This entry searches 9 crystals of space group I4/m that contain nitrogen for a density of states near the Fermi level of 0.398 states/eV per atom, within 0.010 states/eV per atom. Each candidate is calculated in turn with PBE in VASP. The table lists the mean nearest-neighbour distance of each candidate, taken from earlier calculations.

```
candidate  mean nearest-neighbour distance (Å)
Ta4N5                                   2.1166
Hf5CN4                                  2.2630
Sc5PN4                                  2.2078
HfTi4N5                                 2.1128
Nb4N5                                   2.1167
Ti4NbN5                                 2.1159
Zr4HfN5                                 2.2704
ZrTi4N5                                 2.1035
HfNb4N5                                 2.1843
```

Within crystals of space group I4/m that contain nitrogen, the density of states near the Fermi level is mostly lower where the mean nearest-neighbour distance is larger. Earlier results show this trend. It guides which candidate comes next.

Starting with HfTi4N5 gives 0.432 states/eV per atom. Too high. Nb4N5 is chosen next for its larger mean nearest-neighbour distance of 2.1167 Å. The result is 0.214 states/eV per atom. This is too low. A crystal with a smaller mean nearest-neighbour distance is next: Ti4NbN5, with 2.1159 Å. It gives 0.396 states/eV per atom. That is close enough to 0.398 states/eV per atom. This crystal is the one looked for.